Question: which pressure gives LiScF4 (R-3m) a lattice parameter c of 16.273 Å, to within 0.050 Å? Runs with VASP 6.6.1 at the PBE level settle it. We can run at 0, 2.5, 5 and 7.5 GPa and at no other setting.

First result: 17.233 Å, at 0 GPa.

So far the result is too high, and pressure usually shortens the lattice parameters. The search therefore moves to 2.5 GPa, with 16.850 Å.

Right direction, too short a step. Going on to 5 GPa gives 16.532 Å.

A linear estimate from the last two runs puts the target at about 7.0 GPa, so we run the closest setting, 7.5 GPa, and get 16.263 Å.

This lies close enough to the target of 16.273 Å, and the search is complete after four runs.